Step by step: screening crystals that contain platinum for their elastic constant C13

Using PET-OMAD-S in UPET 0.3.1, we calculate the elastic constant C13 of one candidate at a time, looking among 12 crystals that contain platinum for one that gives 166.0 GPa within 6.0 GPa.

From earlier calculations, we already know the volume per atom of each candidate. They are listed here.

| candidate | volume per atom (Å³) |
|---|---|
| Pt6SiGe2 (P-6) | 14.9 |
| BaSrPt2As2 (P-3m1) | 24.3 |
| K2PtC2 (P-3m1) | 23.3 |
| HfPtRuSi2 (I-4m2) | 15.2 |
| Mg2HgPt (P6_3/mmc) | 19.2 |
| Al3Pt2 (P-3m1) | 15.9 |
| Pt2NCl (P-4m2) | 15.0 |
| Pt2SnBi (P-6m2) | 21.3 |
| PtSn3SeS7 (R3m) | 22.8 |
| Hf3Pt4 (I4/mmm) | 17.6 |
| AgPt (P-3m1) | 15.7 |
| LiZnPt6 (P4/mmm) | 14.2 |

Among crystals that contain platinum, earlier results show that the elastic constant C13 is mostly lower when the volume per atom is larger. This guides our choice of candidate.

We start with K2PtC2. The calculation gives 9.2 GPa.

Since the value falls short, we look for a smaller volume per atom. LiZnPt6 has 14.2 Å³, and its result is 163.8 GPa.

This crystal matches the target closely enough, and the search is complete.